Which of the crystals that contain bismuth has the Debye temperature we need

To find a crystal with a Debye temperature of 110.52 K (within 10.00 K) among 12 crystals that contain bismuth, I ran PET-OMat-S calculations in UPET, one candidate after another.

From earlier calculations, the volume per atom of each candidate is as follows:

```
candidate        structure  volume per atom (Å³)
Cs2NaBiF6            Fm-3m                  20.3
Sc2AlBiO6               R3                  12.2
CuAgSnBi              P3m1                  23.2
NbSiBi              P4/nmm                  19.9
Al3Ga3Bi2N4             Cm                  16.2
Cd2Ge2BiAs2P            C2                  27.7
RbBiP2Se6             P2_1                  30.7
Cs5Sr2Bi3           I4/mmm                  53.1
CoRhBiAs              P3m1                  17.8
AlFe4Pd2Bi             R3m                  15.0
CaCuBi        half-Heusler                  25.1
LaMnBiO             P4/nmm                  24.0
```

Earlier results for crystals that contain bismuth show that those with a larger volume per atom mostly have a lower Debye temperature, and I used that to guide the choice.

CuAgSnBi was calculated first and gave a Debye temperature of 147.78 K.

With the result too high, I turned to Cd2Ge2BiAs2P, which has a larger volume per atom (27.7 Å³), and obtained 217.24 K.

So Cd2Ge2BiAs2P broke the rule of thumb by moving away from the target, and the volume per atom isn't all that matters. The search carries on from here. Being above the target, this pointed towards a larger volume per atom, so I took RbBiP2Se6 next, with a volume per atom of 30.7 Å³, and got 115.10 K.

So this is the crystal in question, and the search ended after three runs.